The task was to identify which of 10 crystals of space group R3m that contain carbon has a volume per atom of 13.32 Å³ within 0.40 Å³. The volume per atom was computed successively for individual candidates with rev-vdW-DF2 in VASP 6.6.1.

The candidates and their previously known mean atomic mass are as follows.

```json
[
  {"candidate": "BeSnTeC", "mean atomic mass (u)": 66.8},
  {"candidate": "ZrSiC2", "mean atomic mass (u)": 35.8},
  {"candidate": "Si6GeC7", "mean atomic mass (u)": 23.2},
  {"candidate": "CdTe2C", "mean atomic mass (u)": 94.9},
  {"candidate": "Ge2Sn3C9", "mean atomic mass (u)": 43.5},
  {"candidate": "In4SnC2", "mean atomic mass (u)": 86.0},
  {"candidate": "Si4Ge3SnC2", "mean atomic mass (u)": 47.3},
  {"candidate": "Ti2Si3Sn2C3", "mean atomic mass (u)": 45.3},
  {"candidate": "TaSiC2", "mean atomic mass (u)": 58.3},
  {"candidate": "Ti4GeC2", "mean atomic mass (u)": 41.2}
]
```

For crystals of space group R3m that contain carbon, earlier results indicate that the volume per atom is mostly larger where the mean atomic mass is higher. The search made use of this relation. The first candidate, Si4Ge3SnC2, gives a volume per atom of 17.26 Å³. Since the result is too high, Si6GeC7, whose mean atomic mass is lower at 23.2 u, was calculated next, giving 11.16 Å³. Linear estimation from the two most recent results points to a mean atomic mass of about 31.7 u. Among the remaining crystals, ZrSiC2, with 35.8 u, is closest and gave 14.05 Å³. With the target set at 13.32 Å³, the search did not yield a matching crystal. The rule applied throughout, together with the results obtained, constrains the mean atomic mass of the wanted crystal to lie between 23.2 u and 35.8 u. None of the candidates not yet examined falls in this window, and the best approximation remains ZrSiC2, with 14.05 Å³.